Among 9 crystals that contain silicon, a crystal with a net spin moment per atom of 0.8 μB, within 0.1 μB, was sought. Candidates were calculated one after another with LDA in Quantum ESPRESSO. Before the search, the density of states near the Fermi level of every candidate was available from earlier work, and these values were tabulated as follows.

| candidate | structure | DOS within 0.2 eV of the Fermi level (states/eV per atom) |
|---|---|---|
| HfCoSi | half-Heusler | 1.7 |
| NiMoSi | half-Heusler | 1.4 |
| CoNiSi | half-Heusler | 1.5 |
| HfTiSi | half-Heusler | 1.9 |
| MnFe2Si | Heusler | 1.0 |
| FeSi | P6/mmm | 0.8 |
| MnSiSb2 | P3m1 | 0.6 |
| VCo2Si | Heusler | 1.2 |
| MnCo2Si | Heusler | 0.3 |

For crystals that contain silicon, a higher density of states near the Fermi level had mostly coincided with a smaller net spin moment per atom in earlier results, so candidates were selected with this in mind.

1. First, NiMoSi was calculated, with a result of 0.4 μB.
2. To bring the value up, the search moved to a lower density of states near the Fermi level: FeSi, with 0.8 states/eV per atom, gave 0.5 μB.
3. Since the result was too low, the next candidate was chosen with a lower density of states near the Fermi level. This was MnCo2Si (0.3 states/eV per atom), which gave 1.2 μB.
4. Based on a linear estimate from the last two results, the target corresponded to a density of states near the Fermi level of about 0.6 states/eV per atom. Next came MnSiSb2, the nearest remaining candidate (0.6 states/eV per atom), which gave 0.8 μB.

The search therefore ended with this crystal, which came within the tolerance of the target.